Among 10 crystals that contain lanthanum, we look for one whose density of states near the Fermi level comes to 0.770 states/eV per atom, allowing 0.020 states/eV per atom either way. We calculate the density of states near the Fermi level with revPBE in FLEUR MaX-R8.1, one crystal at a time. These calculations did not relax the structures themselves. The structures had already been relaxed with PBEsol.

The table below lists the mean atomic mass of each candidate, which is already known:

| candidate | structure | mean atomic mass (u) |
|---|---|---|
| LaFeO3 | R-3c | 49 |
| La2ScRuO6 | Fm-3m | 52 |
| LaNi2Ge2 | I4/mmm | 80 |
| La6AlSb | P4/mmm | 123 |
| LaIr2Si2 | I4/mmm | 116 |
| La2MnAlO6 | C2/m | 46 |
| LaZn5 | P6/mmm | 78 |
| La6ZnSnC2 | P4/mmm | 104 |
| LaRu2Si2 | I4/mmm | 79 |
| LaNi2Si2 | I4/mmm | 62 |

Among crystals that contain lanthanum, a higher mean atomic mass mostly goes together with a higher density of states near the Fermi level, as earlier results show. This gives us a useful hint for choosing the next candidate.

First we take LaZn5, for which the density of states near the Fermi level is 0.384 states/eV per atom. Too low. So the next pick has a higher mean atomic mass. La6ZnSnC2, with 104 u, gives 0.898 states/eV per atom. To bring the value down, a crystal with a lower mean atomic mass is needed. LaNi2Ge2, with a mean atomic mass of 80 u, gives 0.786 states/eV per atom. We can stop here: this crystal meets the target of 0.770 states/eV per atom.